### Search for the share of Ag replaced by Pd that gives CoAg (R-3m) a target net spin moment per atom

The question is at which share of Ag replaced by Pd the net spin moment per atom of CoAg (R-3m) reaches 0.837 μB, within 0.010 μB. Calculations with PBEsol in GPAW answer it. Calculations can be performed at 0, 25, 50, 75 and 100 % and at no other setting.

The search starts at 50 %. The result is 0.963 μB. The value is too high. A single run cannot show the direction. So a second run is made at 100 %, giving 1.067 μB. Turning around, the next run is at 25 %. The result is 0.907 μB. The result moved toward the target but did not reach it. So the search continues to 0 %. It gives 0.836 μB. This matches the target of 0.837 μB closely enough. The search ends. Interpolating between the runs gives about 0.4 % for exactly 0.837 μB.